The aim is to find which of 11 films with (11-20) faces has a surface energy of 0.28 J/m², to within 0.07 J/m². The surface energy is calculated for one candidate at a time with MACE-MPA-0 in MACE. The mean nearest-neighbour distance of each candidate is known from earlier calculations and is listed below.

| candidate | crystal structure | film | mean nearest-neighbour distance (Å) |
|---|---|---|---|
| RbPb2AsBr2(11-20) | P-6m2 | 4.3 Å | 2.999 |
| SbAs(11-20) | R3m | 6.1 Å | 2.624 |
| WN(11-20) | WC type | 7.1 Å | 2.089 |
| ZnHgSeS(11-20) | R3m | 6.2 Å | 2.407 |
| Al2CuAg(11-20) | R3m | 8.6 Å | 2.592 |
| Sc2O3(11-20) | R-3 | 10.7 Å | 2.044 |
| Co2NiPd(11-20) | R-3m | 5.1 Å | 2.417 |
| GaInSbP(11-20) | R3m | 8.5 Å | 2.475 |
| LiTaO3(11-20) | R3c | 10.3 Å | 1.908 |
| InAlN2(11-20) | P3m1 | 5.0 Å | 1.913 |
| CoNiCu(11-20) | P3m1 | 4.9 Å | 2.410 |

In earlier work on films with (11-20) faces, those with a larger mean nearest-neighbour distance were mostly found to have a lower surface energy. Candidates are picked with this in mind. First to be calculated is Co2NiPd(11-20), with a surface energy of 1.99 J/m². Since the result is above the target, RbPb2AsBr2(11-20) is chosen next for its larger mean nearest-neighbour distance of 2.999 Å. Its result is 0.22 J/m². That matches the target of 0.28 J/m² to within tolerance, so this crystal is the one sought, found after two runs.